This entry follows a search through 13 crystals of space group Pm that contain selenium for a mean nearest-neighbour distance of 2.40 Å, within 0.02 Å. Each candidate is calculated in turn with r2SCAN, using VASP. For each candidate, the mean atomic mass is already available:

| candidate | mean atomic mass (u) |
|---|---|
| MgZn3SeS3 | 49.4 |
| Bi5Sb3Se12 | 117.9 |
| Zr3TiSe2O6 | 48.0 |
| Hg2Pb6Se5S3 | 133.5 |
| Pb8TeSe3S4 | 134.4 |
| Fe2TeSe3 | 79.4 |
| Cd2Pb2TeSe2S | 119.6 |
| Zn2Pb6Se5S3 | 116.6 |
| Mg3ZnCd4Te5Se3 | 91.4 |
| Cd2Pb6Se5S3 | 122.4 |
| Mg6TeSe3S2 | 47.9 |
| Cd5Te3SeS | 105.6 |
| Nb2Mo2Se5S | 80.5 |

Since earlier results for crystals of space group Pm that contain selenium show a higher mean atomic mass mostly going with a larger mean nearest-neighbour distance, the search follows that pattern when choosing candidates.

A first calculation for MgZn3SeS3 gives a mean nearest-neighbour distance of 2.37 Å.

The result is below the target, so the next candidate should have a higher mean atomic mass. Fe2TeSe3, with 79.4 u, comes out at 2.39 Å.

This is the crystal the search was after, found after two runs.